**Finding the strain along [001] under uniaxial stress that gives Pt3Ir5WMo7 (Pm) a prescribed density**

The density of Pt3Ir5WMo7 (Pm) is to be brought to 17.053 g/cm³, with a tolerance of 0.010 g/cm³, by varying the strain along [001] under uniaxial stress. All values are obtained from PBEsol calculations in VASP. Only a limited set of settings is available for the calculations, namely -1, 0, +1 and +2 %.

The search is begun at 0 %, where 16.981 g/cm³ is found.

The next setting is fixed by the observation that stretching a crystal usually lowers its density. As the present value is too low, the run is made at -1 %. It gives 17.060 g/cm³.

The result agrees with the target within the tolerance, so the search is stopped after two runs.

By interpolation between the runs, a value of exactly 17.053 g/cm³ is estimated at approximately -0.91 %.